One candidate at a time, rev-vdW-DF2 calculations in VASP 6.6.1 give the band gap of 10 crystals of space group R-3 until one reaches 2.765 eV, within 0.100 eV. Below, the mean nearest-neighbour distance of each candidate, taken from earlier calculations.

| candidate | mean nearest-neighbour distance (Å) |
|---|---|
| GeSiO3 | 1.827 |
| LiCoPO4 | 1.654 |
| MnPTe3 | 2.523 |
| Se | 2.445 |
| CoI2O8 | 1.827 |
| NiBr3 | 2.440 |
| Si3SnO6 | 1.851 |
| SiSbS3 | 2.287 |
| Sn2S3O12 | 1.571 |
| VSn2Se6 | 2.562 |

For crystals of space group R-3, a larger mean nearest-neighbour distance has mostly come with a smaller band gap in earlier results, and the choice uses this.

The first candidate is MnPTe3. Its band gap comes out as 0.000 eV. Too low. A crystal with a smaller mean nearest-neighbour distance comes next: Sn2S3O12, at 1.571 Å. It gives 2.755 eV. The search ends here, after two runs. This crystal is the one sought.